Task: find the pressure at which the volume per atom of Pb6TeSe2S3 (P4/mmm) reaches 27.0 Å³, within 0.1 Å³. Calculations with PBEsol in Quantum ESPRESSO. Runs are available only at 0, 0.5, 1 and 2 GPa.

First run at 0 GPa gives 28.0 Å³. 1 GPa was chosen next because pressure lowers the volume per atom and the value so far is too high. It gives 27.5 Å³. From a linear fit to the last two runs, target near 2.00 GPa. Closest setting 2 GPa gives 27.0 Å³. That meets the tolerance. No further runs needed.